We sought the strain along [100] under uniaxial stress at which the transverse strain of TaNbCN (Cm) reached −0.444 % to within 0.060 %, using PBE calculations in VASP 6.6.1. The search was limited to the settings for which runs were possible, namely -2.4, -1.2, +1.2 and +2.4 %.

We started at +2.4 %, which gave −0.633 %.

The result so far was too low. It is known that a crystal that is stretched in one direction usually shrinks across it, so +1.2 % was chosen next and gave −0.325 %.

The target of −0.444 % fell between the results of two adjacent settings, +1.2 % and +2.4 %. Neither was within the tolerance, so the search found no setting. The closest result, −0.325 %, came from +1.2 %. A linear estimate placed the target near +1.7 %.